We want to find the pressure at which PtTeSe (P3m1) has a density of 10.40 g/cm³, give or take 0.02 g/cm³. To get there, we run PBE+D3(BJ) in GPAW. The runs are limited to 0, 1, 2 and 3 GPa, with nothing in between.

Our first run is at 0 GPa, and it comes out at 10.26 g/cm³.

We know that pressure raises the density. With the current value too low, the sensible next step is 1 GPa, and that gives 10.40 g/cm³.

So we're within the tolerance, and that ends the search.